**The density of Ga2AsP (P3m1) as a function of share of Ga replaced by Al**

For Ga2AsP (P3m1), the share of Ga replaced by Al is sought at which the density equals 3.82 g/cm³ to within 0.06 g/cm³. The calculations employ GFN1-xTB and were run in tblite 0.8.0. It should be noted that results can be obtained only at 0, 33.3, 50, 83.3 and 100 %.

The initial run was made at 0 % and produced 4.39 g/cm³. The first run used the setting at one end of the range, and its value came out too high. That leaves only the settings on one side, so 33.3 % is tried next. It gives 3.99 g/cm³. A straight line through the last two runs reaches the target at about 47 %. The nearest available setting is 50 %, which gave 3.79 g/cm³. With 3.79 g/cm³ at 50 %, the target has been met, after three runs.